### Finding the share of Ti replaced by Hf that gives TiN (rock salt) a desired Poisson's ratio

The question addressed here is at which share of Ti replaced by Hf the Poisson's ratio of TiN (rock salt) reaches 0.242, within 0.002, and it is answered by LDA calculations in the unnamed code. Calculations are available only at 0, 25, 50, 75 and 100 %, so the answer can be given only in terms of these settings.

A first calculation at 25 % gives a value of 0.233. Since the result is too low and the direction of change is not yet known, a second run is carried out at 0 %, which yields 0.224. The last two runs, joined by a straight line, suggest that the target lies at about 50 %. The next run therefore uses 50 %, the nearest setting available, and gives 0.241. Since this agrees with the target of 0.242 within the tolerance, no further runs are needed.